**Choice of pressure for a required volume per atom in Al2Au2C3 (R3m)**

We need the pressure that brings the volume per atom of Al2Au2C3 (R3m) to 13.026 Å³, within 0.020 Å³. Runs are made with PBEsol in VASP. Results can be obtained only for 0, 1.5, 3 and 4.5 GPa.

We begin at 0 GPa and get 13.171 Å³. It is known that pressure lowers the volume per atom. The value is too high, so 1.5 GPa is the next setting. It gives 13.035 Å³. This falls within the tolerance, and the search is done.